# Strain along [110] under uniaxial stress required for a given density of NiCu2Ag (I-4m2)

Calculations with PBEsol in VASP 6.6.1 are used to find the strain along [110] under uniaxial stress that brings the density of NiCu2Ag (I-4m2) to 9.789 g/cm³ within 0.007 g/cm³. Calculations are available only at the following settings: -2.4, -1.2, 0, +1.2 and +2.4 %.

The first run, at 0 %, gives 9.825 g/cm³. At this stage the result is too high. It is known that stretching a crystal usually lowers its density. The search therefore moves to +2.4 %, where the value is 9.762 g/cm³. The linear estimate based on the last two runs is approximately +1.4 %. The closest setting that can be used is +1.2 %, and it yields 9.792 g/cm³. The result agrees with the target of 9.789 g/cm³ within the tolerance, so no further runs are needed.